# GaIn2Sb2As (P3m1): determination of the pressure required for a specified maximum zone-centre phonon frequency without LO shift

The aim is to establish, by PET-OMat-S+D3(BJ) calculations in UPET, the pressure at which the maximum zone-centre phonon frequency without LO shift of GaIn2Sb2As (P3m1) equals 224.9 cm⁻¹ to within 1.0 cm⁻¹. Runs are limited to 0, 1.5, 3, 4.5 and 6 GPa, and no intermediate settings are available.

Starting at 0 GPa, the value obtained is 209.2 cm⁻¹. Starting from an extreme setting produced a value that is too low, so every remaining candidate lies on the opposite side. Running 1.5 GPa next yields 218.0 cm⁻¹.

A straight line through the last two runs suggests 2.7 GPa. The nearest setting that can be used is 3 GPa, giving 225.4 cm⁻¹. The value falls within tolerance, which concludes the search after three runs.